Finding the pressure at which ScP (rock salt) has a desired density

This study addressed the pressure required for a density of 3.599 g/cm³ in ScP (rock salt), within 0.020 g/cm³. The density was calculated with PBEsol using the unnamed plane-wave code. Only the settings 0, 4, 8 and 16 GPa were available for the calculations.

The search began at 16 GPa, which gave 3.939 g/cm³.

It is known that pressure raises the density. As the current value was too high, 4 GPa was tried next and yielded 3.613 g/cm³.

This met the target of 3.599 g/cm³ within the tolerance, completing the search after two runs.